Using UPET with PET-OMAD-S+D3(BJ), the formation energy is calculated for candidates from 8 crystals that contain zirconium, one at a time, until one reaches −1.1755 eV/atom within 0.0500 eV/atom.

The candidates and their volume per atom, as obtained in earlier calculations, are tabulated below.

\begin{tabular}{lr}
\hline
candidate & volume per atom (Å³) \\
\hline
ZrSiC2 (R3m) & 12.94 \\
ZrSi4C5 (R3m) & 11.23 \\
ZrSi5C6 (P31m) & 10.97 \\
ZrHf3Pb4S12 (Pm) & 21.33 \\
Zr3HfPb4S12 (Pm) & 21.38 \\
Zr3Si3N8 (C2) & 11.51 \\
ZrSi7C8 (Pm) & 10.84 \\
Zr3Ge3N8 (P-6) & 14.26 \\
\hline
\end{tabular}

In earlier work on crystals that contain zirconium, those with a larger volume per atom were mostly found to have a lower formation energy. Candidates are picked with this in mind.

ZrSi7C8 is taken first, and its formation energy is −0.1744 eV/atom.

Since the result is above the target, ZrHf3Pb4S12 is chosen next for its larger volume per atom of 21.33 Å³. Its result is −1.2941 eV/atom.

Since the result is below the target, Zr3Ge3N8 is chosen next for its smaller volume per atom of 14.26 Å³. Its result is −0.7855 eV/atom.

The search ends without a match. Judging by the results so far and the rule used to guide the search, the sought crystal should have a volume per atom between 14.26 Å³ and 21.33 Å³, yet none of the untried candidates falls within that range. The closest result was that of ZrHf3Pb4S12, at −1.2941 eV/atom.